## Dependence of the mean nearest-neighbour distance of NbS (NiAs type) on pressure

The question addressed is at which pressure the mean nearest-neighbour distance of NbS (NiAs type) comes to 2.4923 Å, within 0.0010 Å. It is answered with HSE12s calculations in the unnamed plane-wave code. Only the settings 0, 2.5, 5 and 7.5 GPa are available for runs.

A first run is made at 0 GPa and gives 2.5025 Å. The value obtained so far is too high. Since pressure usually brings the atoms closer together, 5 GPa was run next, and 2.4839 Å was obtained.

A linear estimate from the last two runs places the target at about 2.7 GPa. The run is made at 2.5 GPa, the nearest available setting, and gives 2.4929 Å. This is within the tolerance, and the search ends after three runs.